This search looks for the pressure at which the volume per atom of Na3V6N11 (P4bm) comes to 12.524 Å³, within 0.100 Å³. Each run uses PBEsol in the unnamed code. Only the values 0, 2.5, 5 and 10 GPa can be sampled in the calculations.

The first run, at 0 GPa, gives 13.805 Å³.

The value so far is too high. We know that pressure lowers the volume per atom. The next run therefore used 5 GPa. It gave 12.547 Å³. This value is close enough to the target. The search is complete after two runs.